Which of 12 crystals that contain tungsten had a formation energy of −1.5306 eV/atom, within 0.0400 eV/atom? To find out, we calculated the formation energy of one candidate at a time, using PBE+D3(BJ) in the unnamed code.

Earlier calculations had given us the volume per atom for each candidate. The table below lists them.

\begin{tabular}{lr}
\hline
candidate & volume per atom (Å³) \\
\hline
TaW3Se4S4 (P3m1) & 18.939 \\
WSeS (P3m1) & 18.599 \\
VWMo2S3O5 (Cm) & 13.783 \\
WMoS4 (Pm) & 17.308 \\
WSe3 (P4/ncc) & 27.888 \\
W4Se3S5 (P3m1) & 18.291 \\
W2MoSeS5 (Cm) & 17.763 \\
WSe3 (P4/nmm) & 32.869 \\
ReWTe2S2 (P-6m2) & 20.819 \\
WSeS (P-3m1) & 18.611 \\
W2Se3S (P-3m1) & 19.213 \\
VWMo2S8 (Cm) & 17.032 \\
\hline
\end{tabular}

We used a trend seen in earlier results for crystals that contain tungsten: those with a larger volume per atom mostly had a higher formation energy. This guided which candidate we picked.

Our first calculation was for VWMo2S8, which gave −0.9946 eV/atom. Too high. We moved to a crystal with a smaller volume per atom and chose VWMo2S3O5, at 13.783 Å³. Its result was −1.5309 eV/atom. The value lay within the tolerance, so this crystal was the one, and the search was complete after two runs.